I looked for a crystal among 16 crystals of space group P-6m2 whose maximum zone-centre phonon frequency without LO shift is 334.3 cm⁻¹ to within 40.0 cm⁻¹, computing one at a time with PBEsol in the unnamed plane-wave code. Earlier calculations give the mean nearest-neighbour distance of each candidate:

```
candidate,mean nearest-neighbour distance (Å)
HfNb2VN4,2.1539
TaMo2CN2,2.1811
HfTiN2,2.1683
SiCO4,1.4234
Sr2NiCuAs2,2.6477
W2Mo3N5,2.1578
Be3Ga,2.2961
ScGaIn2O6,2.0320
Nb5MoN6,2.1802
BaPtSb,2.9348
TiCo6W,2.4392
InAsS2,2.5834
VRuN2,2.0513
InCu2Sb,2.5802
SrLa3As3S,2.9075
KCaLuH6,2.2325
```

The choice uses a trend from earlier results for crystals of space group P-6m2: where the mean nearest-neighbour distance is larger, the maximum zone-centre phonon frequency without LO shift is mostly lower.

First up: InCu2Sb, giving 233.7 cm⁻¹. Too low. A smaller mean nearest-neighbour distance should help, so the next candidate is Be3Ga, with a mean nearest-neighbour distance of 2.2961 Å. It gives 567.8 cm⁻¹. A straight line through the last two results puts the target at a mean nearest-neighbour distance of about 2.4947 Å. Closest among those left is TiCo6W (2.4392 Å), which gives 318.6 cm⁻¹. It matches 334.3 cm⁻¹, which ends the search after three runs.